At which pressure does the minimum direct gap of H15C14SO (P-1) come to 1.338 eV, within 0.010 eV? Calculations with HSE06+D3(BJ), run in VASP 6.6.1, are used to answer this. Prior to these calculations, all structures had been relaxed with r2SCAN+D3(BJ). Runs are restricted to the settings 0, 1, 2 and 4 GPa.

A first run at 1 GPa gives 1.464 eV. The result exceeds the target. To learn the direction, a second run is made at 0 GPa. It gives 1.549 eV. A straight line through the two latest results meets the target at about 2.5 GPa. The setting 2 GPa is taken as nearest and gives 1.409 eV. The last change moved toward the target without reaching it. At 4 GPa, further along, 1.333 eV is obtained. With 1.333 eV at 4 GPa, the target of 1.338 eV is reached. Total: four runs.